Which of 10 crystals with the wurtzite structure has a band gap of 1.93 eV, within 0.20 eV? To find out, we calculate the band gap with PBEsol+D3 in GPAW for one candidate after another. The crystal structures were relaxed beforehand with a different method, PBEsol. The following table lists the known mean atomic mass of each candidate.

```
candidate	mean atomic mass (u)
GeC	42.32
SiC	20.05
InSb	118.29
BN	12.41
BeO	12.51
AlN	20.49
MgSe	51.64
GaN	41.87
ZnS	48.72
InN	64.41
```

We rely on a trend seen in earlier results for crystals with the wurtzite structure. Those with a higher mean atomic mass mostly have a smaller band gap.

First we calculate InSb, which gives 0.00 eV. Too low. Moving to a lower mean atomic mass, the search takes InN, at 64.41 u, which returns 0.00 eV. The value lies below the target. The next candidate, GaN, has a lower mean atomic mass of 41.87 u and yields 1.94 eV. This is the crystal we were looking for, and the search ends here.